Setting the elastic constant C44 of AlIr (CsCl type) by varying the pressure

Using VASP with PBEsol, runs at several settings were made to find the pressure at which the elastic constant C44 of AlIr (CsCl type) is 144.3 GPa, within 1.0 GPa. Only the settings 0, 2.5, 5 and 10 GPa were available for the runs.

At 0 GPa, the first calculation gives 139.4 GPa.

A value below the target was obtained in the first run, which used a setting at one end of the range. The search is therefore continued on the one remaining side, with 2.5 GPa. The result is 144.8 GPa.

This is close enough to the target of 144.3 GPa, so the search ended after two runs.

From interpolation between the runs, the setting that gives exactly 144.3 GPa is about 2.27 GPa.